Crystals of three elements screened for a target band gap

The aim is to identify, among 9 crystals of three elements, one whose band gap equals 4.0 eV within 0.2 eV. Each candidate is calculated separately in VASP using LAK. The crystal structures had been relaxed with PBEsol before these calculations were performed. For all candidates, the mean atomic mass is available in advance, as shown below.

```
candidate  structure  mean atomic mass (u)
SiCO4             C2                  17.3
Zn6TeS5         P3m1                  56.7
YInN2       I4_1/amd                  57.9
Co2NiIr         P3m1                  92.2
CuAuSn8         C222                 121.0
ZrCdO3           R-3                  50.3
YAlO3           Imma                  32.8
LuMnRh2      Heusler                 108.9
In2AsN           R3m                  79.6
```

For crystals of three elements, previous results show a tendency for the band gap to be smaller where the mean atomic mass is higher. This is used to guide the search.

1. Calculated first, In2AsN gives a band gap of 0.0 eV.
2. This lies below the target. With its lower mean atomic mass of 17.3 u, SiCO4 is calculated next and gives 5.5 eV.
3. Linear estimation from the two latest results points to a mean atomic mass near 34.3 u. The remaining candidate closest to this is YAlO3 (32.8 u), for which the result is 5.1 eV.
4. With the value too high, ZrCdO3 is chosen next for its higher mean atomic mass of 50.3 u. The calculation returns 4.0 eV.

The deviation from the target is within the tolerance, which identifies this crystal as the one sought.